**Finding a target bulk modulus among crystals that contain barium**

Among 15 crystals that contain barium, we look for a bulk modulus of 85.21 GPa, within 4.00 GPa. Calculations with MACE-MPA-0+D3(BJ) in MACE 0.3.16 test the candidates one after another. Earlier calculations give the formation energy of each candidate. The table lists them.

| candidate | structure | formation energy (eV/atom) |
|---|---|---|
| Ba3Zr2SnO9 | P4/mmm | -3.1325 |
| Ba2GdSbO6 | Fm-3m | -2.9125 |
| BaSrZrTiO6 | F-43m | -3.3958 |
| Ba2YTaO6 | P4/mmm | -3.3331 |
| Ba2ZrSnO6 | P4/mmm | -2.9717 |
| BaSr4O5 | Immm | -2.9216 |
| Ba2Zr3HfSn2O12 | Cm | -3.0747 |
| BaSrSO | P4/mmm | -2.3748 |
| BaSrTi2O6 | Fm-3m | -3.3454 |
| BaSrZrPdO6 | F-43m | -2.5307 |
| Ba6Na2TaBiO12 | R-3 | -2.6237 |
| Ba2ZrPdO6 | Fm-3m | -2.5309 |
| BaCSIN | P2_1/m | -1.0833 |
| BaTiO3 | R3m | -3.3210 |
| Ba4HfSnPb2O12 | I4/mmm | -2.4835 |

For crystals that contain barium, earlier results help. When the formation energy is higher, the bulk modulus is mostly lower. The choice follows this trend. The first candidate is Ba2YTaO6. Its bulk modulus comes out at 136.96 GPa. That is too high. So a crystal with a higher formation energy comes next: Ba6Na2TaBiO12, whose formation energy is -2.6237 eV/atom. It gives 81.67 GPa. This is close enough to 85.21 GPa. The answer is Ba6Na2TaBiO12, with 81.67 GPa, after two runs.